### Selecting from films that contain sulfur a crystal with a required maximum atomic spin moment

Which of 11 films that contain sulfur has a maximum atomic spin moment of 2.474 μB, within 0.100 μB? To find out, the maximum atomic spin moment was calculated for one candidate after another with PBE in Quantum ESPRESSO 7.5.

Earlier calculations give the mean nearest-neighbour distance for every candidate, as shown in the following table.

| candidate | crystal structure | film | mean nearest-neighbour distance (Å) |
|---|---|---|---|
| V2SO3(100) | – | 9 Å, S at the surface | 1.918 |
| Cr3S4(001) | C2/m | 10.8 Å | 2.273 |
| MnCdS2(100) | Pmn2_1 | 6.1 Å | 2.397 |
| Ti3Nb3S2O10(100) | – | 10 Å, S at the surface | 2.021 |
| Ti2FeS4(001) | C2/m | 15.8 Å | 2.376 |
| TiFeS2(10-10) | P-3m1 | 11.6 Å | 2.352 |
| NaCrSeS(11-20) | R3m | 7.4 Å | 2.473 |
| CrAgS2(11-20) | R3m | 7.1 Å | 2.342 |
| MnS(001) | rock salt | 15.3 Å | 2.525 |
| MnS2(001) | Pa-3 | 11.0 Å | 2.250 |
| KMnS2(001) | C2/c | 4.9 Å | 2.516 |

In earlier results for films that contain sulfur, the mean nearest-neighbour distance and the maximum atomic spin moment mostly rise together, with a larger mean nearest-neighbour distance going with a larger maximum atomic spin moment, and this guided the choice.

1. I began with CrAgS2(11-20), which gives 2.697 μB.
2. As this is too high, a crystal with a smaller mean nearest-neighbour distance was needed, and Cr3S4(001), at 2.273 Å, gives 2.458 μB.

This lies close enough to the target of 2.474 μB, so the search ended with this crystal after two runs.